# CsI (rock salt): the share of I replaced by Br that gives a chosen transverse speed of sound

At which share of I replaced by Br does the transverse speed of sound of CsI (rock salt) reach 1.23 km/s, within 0.01 km/s? Calculations with PBEsol in GPAW answer this. Calculations can be done at 0, 25, 50, 75 and 100 % and at no other setting.

The first run, at 50 %, gives 1.15 km/s. Too low as it stands, the result leaves the direction open, so a second run is made at 0 %, giving 1.08 km/s. The wrong direction was taken in the last step, so 75 %, on the other side, is tried next. It yields 1.19 km/s. The direction was right, but the step was too short. A run further on, at 100 %, gives 1.23 km/s. This is within the tolerance, and the search ends.